Question: which of 10 crystals of four elements reaches a transverse speed of sound of 2.0 km/s, to within 0.1 km/s? Candidates are run one after another with PBEsol in the unnamed plane-wave code.

From earlier calculations, the candidates have the following values of volume per atom:

```
candidate   structure  volume per atom (Å³)
Li2YSbTe4        P2/m                 27.49
MnCoIrSi        F-43m                 12.14
Ti3VAl2N2        P3m1                 12.48
Ga6SbAs2P3         Pm                 22.21
AlCuAgIr         P3m1                 14.17
Al4GaB7N12       P3m1                  7.81
SrBiBrO2         Cmcm                 20.64
Mg2GaAgTe4      I-42m                 31.57
Li2TaNbO6          R3                 10.51
AlIn2BP4           Cm                 20.14
```

For crystals of four elements, earlier results point to a rule: a larger volume per atom usually means a lower transverse speed of sound. That guides the choice of candidates.

Starting with AlCuAgIr, we get 2.5 km/s. Too high. We move to a larger volume per atom and try AlIn2BP4 (20.14 Å³), which gives 3.2 km/s. With AlIn2BP4, the result moved away from the target instead of toward it. The volume per atom isn't all that counts, so we go on with the search. Since that is too high, we pick Ga6SbAs2P3, whose volume per atom is larger at 22.21 Å³. Its result is 3.0 km/s. The result is above the target, so the next candidate should have a larger volume per atom. Li2YSbTe4, with 27.49 Å³, comes out at 2.0 km/s. This crystal is the one we were after, and the search ends.